Task: find which of 8 sheets that contain tin has an energy above the bulk of 0.491 J/m², within 0.004 J/m². Energy above the bulk calculated one candidate at a time with MACE-MPA-0+D3(BJ) in MACE.

Known values of mean nearest-neighbour distance from previous calculations, per candidate:

```
candidate           form  mean nearest-neighbour distance (Å)
ZnSnSe2         3 layers                                2.553
HfSn3S8         2 layers                                2.563
SnPbO2          3 layers                                2.279
Sn4Se5S3        2 layers                                2.640
GeSnSe2S2   single layer                                2.521
PtSnS4          2 layers                                2.435
GeSnBi4Se8      2 layers                                2.834
HfSn2S6         2 layers                                2.561
```

Earlier results for sheets that contain tin show that a larger mean nearest-neighbour distance mostly goes with a lower energy above the bulk. This guides the choice of candidates here. First candidate: GeSnBi4Se8. Energy above the bulk: 0.363 J/m². This is too low, so the next candidate has a smaller mean nearest-neighbour distance: PtSnS4, with 2.435 Å. It gives 0.492 J/m². That meets the target of 0.491 J/m², so this crystal is the one looked for. Stopped after two runs.